Solving for thickness of a film with (001) faces at a prescribed electron affinity of SiO2 (rutile)

Target: an electron affinity of 5.228 eV within 0.040 eV for SiO2 (rutile). Variable: thickness of a film with (001) faces. Calculations: PBE, SIESTA. The admissible settings are 4, 8.1, 12.1 and 16.2 Å, and no others.

The first run is at 12.1 Å and gives 4.409 eV. Since the value is too low and one run cannot show the direction, the next run is at 16.2 Å. It gives 4.369 eV. Going the other way, to 8.1 Å: 4.529 eV. The last step went the right way but not far enough, so 4 Å, further on, is next. It gives 5.230 eV. That meets the target of 5.228 eV within the tolerance, so no further run is needed.